One at a time, candidates from 16 crystals that contain germanium are calculated with PBE in Quantum ESPRESSO 7.5, until one shows a volume per atom of 7.34 Å³ within 0.40 Å³.

The table below gives the mean atomic mass of every candidate, which is known in advance.

| candidate | structure | mean atomic mass (u) |
|---|---|---|
| Ti2SiGe | C2/m | 49 |
| Zr2SiGe | Immm | 71 |
| Ni4Si3Ge | R3 | 49 |
| ZrGe | NiAs type | 82 |
| NiPdSiGe | Pmm2 | 66 |
| CoNiSiGe | Pmc2_1 | 55 |
| GeSnO4 | P2_1/c | 43 |
| WSiGe | Cmcm | 95 |
| TiNbGe4 | F222 | 72 |
| Ni2SiGe | P2_1/c | 55 |
| Hf2SiGe | Pmmm | 114 |
| SiGe | Cm | 50 |
| ScTaPd2Ge2 | R3m | 97 |
| Nb5Ge3 | I4/mcm | 85 |
| NbGe2Sn | P3m1 | 89 |
| GeC7 | Amm2 | 20 |

Among crystals that contain germanium, a higher mean atomic mass has mostly gone with a larger volume per atom in earlier results, and the search uses this as a guide.

Starting with GeSnO4, the volume per atom comes out at 11.12 Å³. That is too high, so a crystal with a lower mean atomic mass comes next: GeC7, whose mean atomic mass is 20 u. It gives 7.29 Å³. With this result the target is met, and the search among the crystals is complete.